Among 8 crystals of space group P4mm, one with a mean nearest-neighbour distance of 2.6885 Å within 0.0300 Å is sought. Candidates are calculated one after another using r2SCAN in GPAW. For each candidate, the mean atomic mass is available in advance:

| candidate | mean atomic mass (u) |
|---|---|
| Ti2SnPbO6 | 52 |
| TaWMo2N2 | 97 |
| Ca2LaPC | 52 |
| Ti2GePbO6 | 47 |
| NaTi2BiO6 | 42 |
| YCd2PC | 71 |
| Ti2SiPbO6 | 43 |
| NaGaTeSe | 75 |

For crystals of space group P4mm, previous results show a larger mean nearest-neighbour distance in most cases where the mean atomic mass is higher. This relation directs the search. NaTi2BiO6 is taken first and gives 1.9505 Å. Since the result is too low, NaGaTeSe is chosen next for its higher mean atomic mass (75 u). Its calculation yields 2.9932 Å. The last two results, taken on a straight line, point to a mean atomic mass of about 65 u. The closest remaining crystal, YCd2PC with 71 u, gives 2.3755 Å. The search ended without a match. The results so far and the rule that guided the search place the wanted crystal at a mean atomic mass between 71 u and 75 u, but none of the untried candidates lies in that range. The closest result was that of NaGaTeSe, at 2.9932 Å.